**Target strain normal to the plane of Zr2AgC (P6_3/mmc): scan over biaxial strain in the (0001) plane**

This search looked for the biaxial strain in the (0001) plane at which Zr2AgC (P6_3/mmc) had a strain normal to the plane of −0.3 %, within 0.1 %. All runs used PBEsol in VASP 6.6.1. Only the settings -1, -0.5, +0.5 and +1 % were accessible to the calculations.

A first run was made at +1 %. It gave −0.8 %.

The value at that point was too low. Since a crystal that is stretched in a plane usually gets thinner across it, the next run used +0.5 %, which gave −0.4 %. This met the requirement, and no further runs were made.